This search covers 10 crystals of space group Cm that contain phosphorus. The target formation energy is -0.12 eV/atom, within 0.02 eV/atom. Candidates are calculated one after the other with PBE+D4 in CP2K 2026.2.

Earlier calculations give the volume per atom of each candidate. The table lists them.

<table>
<tr><th>candidate</th><th>volume per atom (Å³)</th></tr>
<tr><td>Ga3SbAsP</td><td>23.7</td></tr>
<tr><td>Ga7InAs7P</td><td>23.3</td></tr>
<tr><td>Al3SbAsP</td><td>23.8</td></tr>
<tr><td>AlGa3As2P2</td><td>21.5</td></tr>
<tr><td>Al3Ga4P3N4</td><td>14.4</td></tr>
<tr><td>Ga5In2Sb5P2</td><td>27.7</td></tr>
<tr><td>Al6Sb2As3P</td><td>24.4</td></tr>
<tr><td>Al3Ga2InAs2P4</td><td>22.0</td></tr>
<tr><td>In3SbAsP</td><td>29.7</td></tr>
<tr><td>Li3PSe3S</td><td>21.5</td></tr>
</table>

Among crystals of space group Cm that contain phosphorus, a larger volume per atom mostly goes with a higher formation energy, according to earlier results. We use this to choose the next candidate. Run 1 is for Al3Ga2InAs2P4. It gives -0.41 eV/atom. The last result is too low, so the search moves to a larger volume per atom. Ga5In2Sb5P2 (27.7 Å³) gives -0.11 eV/atom. It matches -0.12 eV/atom within the tolerance. The search ends with this crystal.